The search covers 11 films that contain magnesium. For each candidate, VASP calculates the surface energy with r2SCAN. The target is 0.580 J/m², with a tolerance of 0.060 J/m². The following table lists the mean nearest-neighbour distance of each candidate. These values come from earlier calculations.

```
candidate          crystal structure    film  mean nearest-neighbour distance (Å)
MgZnO2(010)                   Pmc2_1   5.6 Å                                 1.89
KMgBi(100)                    P4/nmm   9.7 Å                                 3.11
Mg3HgSe2S2(11-20)               P3m1  10.4 Å                                 2.47
MgSiAs2(110)                   I-42d   8.4 Å                                 2.38
MgCdS2(11-20)                   P3m1   6.1 Å                                 2.42
MgSnAs2(110)                   I-42d   4.3 Å                                 2.53
MgZnSeS(11-20)                  P3m1   8.0 Å                                 2.37
MgZnCdO3(100)                 P2_1/m  11.0 Å                                 2.09
MgO(10-10)                  wurtzite  11.4 Å                                 1.93
MgReN2(11-20)               P6_3/mmc   7.2 Å                                 2.04
MgAlB4(100)                     Immm   7.6 Å                                 1.92
```

In earlier results for films that contain magnesium, the mean nearest-neighbour distance and the surface energy mostly move in opposite directions. Candidates with a larger mean nearest-neighbour distance are therefore expected to have a lower surface energy. This guides the choice.

The first calculation is for MgZnCdO3(100). The surface energy is 2.015 J/m². Since the value is too high, the next crystal needs a larger mean nearest-neighbour distance. MgSnAs2(110) has a mean nearest-neighbour distance of 2.53 Å. Its calculated value is 0.567 J/m². The target of 0.580 J/m² is met by this crystal. The search stops after two runs.